### On the maximum zone-centre phonon frequency without LO shift of crystals of space group Pm-3m and the choice of a crystal with a set value

The question is which of 13 crystals of space group Pm-3m has a maximum zone-centre phonon frequency without LO shift of 390.22 cm⁻¹, within 20.00 cm⁻¹. The maximum zone-centre phonon frequency without LO shift is calculated with PET-OMat-S in UPET 0.3.1, one candidate at a time.

Values of the mean nearest-neighbour distance from earlier calculations are available for all candidates and are given in the table.

```
candidate,mean nearest-neighbour distance (Å)
Mg3ZnS4,2.60
Cr4C3N,2.04
Ga4N,2.37
Mg3ZnTe4,2.97
ZnSn3S4,2.85
ZnCd3N,2.51
Ti3NiSi8,2.35
NbV3C4,2.13
Fe3NiP,2.24
GaCo3N,2.03
Mn4N,2.03
Fe8Co3Ni,2.36
Gd3AlGe,2.93
```

Among crystals of space group Pm-3m, a larger mean nearest-neighbour distance has in earlier results mostly gone with a lower maximum zone-centre phonon frequency without LO shift, which served as a guide in choosing the next candidate.

Starting with Fe3NiP, the calculation gives a maximum zone-centre phonon frequency without LO shift of 580.01 cm⁻¹.

Since the value exceeds the target, the next candidate is ZnCd3N, whose mean nearest-neighbour distance is larger at 2.51 Å. Its result is 334.96 cm⁻¹.

Drawing a straight line through the last two points suggests a mean nearest-neighbour distance of roughly 2.45 Å, and Ga4N, at 2.37 Å, is the closest candidate left. Its value is 204.26 cm⁻¹.

The result for Ga4N moved away from the target, contrary to the rule of thumb, which shows that the mean nearest-neighbour distance is not the only factor. As the value is below the target, Ti3NiSi8 is chosen next for its smaller mean nearest-neighbour distance of 2.35 Å, and it gives 395.38 cm⁻¹.

Its result meets the target of 390.22 cm⁻¹ within the tolerance, which identifies it as the crystal sought.